The objective is to find, among 10 crystals of space group P3m1, a crystal whose mean nearest-neighbour distance is 2.04 Å within 0.03 Å. Each candidate is calculated separately with vdW-DF in SIESTA 5.4.2. The table below lists the known mean atomic mass for each candidate.

```
candidate,mean atomic mass (u)
WSi2C3,46.01
ZnHg3Se2S2,111.15
RbNaGeF6,32.79
CaZrSeC,55.57
MgCdSe2,73.66
GaInN2,53.14
MgCdS2,50.21
AlBN2,16.45
MgCdSeS,61.94
MgCdTe2,97.98
```

The selection relies on a trend seen in earlier results for crystals of space group P3m1: those with a higher mean atomic mass mostly have a larger mean nearest-neighbour distance.

1. The initial candidate is WSi2C3, which gives 1.94 Å.
2. Since the result falls short of the target, the next candidate should have a higher mean atomic mass. This is GaInN2 (53.14 u), which gives 2.06 Å.

This is the crystal that was sought, and the search ends.